Candidates from crystals of space group P4/mmm with a prescribed transverse speed of sound

We sought, among 14 crystals of space group P4/mmm, a crystal with a transverse speed of sound of 2.610 km/s, within 0.050 km/s. The transverse speed of sound was calculated for one candidate at a time with SevenNet-l3i5 in SevenNet. Earlier calculations provide the mean nearest-neighbour distance for every candidate. These values are collected in the following table.

| candidate | mean nearest-neighbour distance (Å) |
|---|---|
| ScAlP2 | 2.59 |
| Ba2TiPbO6 | 2.21 |
| TiNbAl5Co | 2.71 |
| Sr2CaSn3O9 | 2.21 |
| Ba2TaRuO6 | 2.17 |
| BaSrHf2O6 | 2.25 |
| Hg4Te2SeS | 2.89 |
| SrHf2PbO6 | 2.24 |
| TiTaAl5Co | 2.71 |
| TaTeF2 | 2.22 |
| RbKZn2F6 | 2.24 |
| Sr2HfNbO6 | 2.22 |
| NiIr | 2.60 |
| Ti2CuRu | 2.67 |

Among crystals of space group P4/mmm, a larger mean nearest-neighbour distance has in earlier results mostly gone with a lower transverse speed of sound. The selection of candidates was guided accordingly.

1. We began with TiTaAl5Co, obtaining a transverse speed of sound of 2.159 km/s.
2. The result is under the target, so we moved to ScAlP2, a crystal with a smaller mean nearest-neighbour distance (2.59 Å). Its value is 3.227 km/s.
3. A linear estimate from the two most recent results places the target near a mean nearest-neighbour distance of 2.66 Å. The nearest remaining candidate is Ti2CuRu, with 2.67 Å, which yields 2.567 km/s.

Its value matches the target of 2.610 km/s within the tolerance, so this is the crystal being looked for.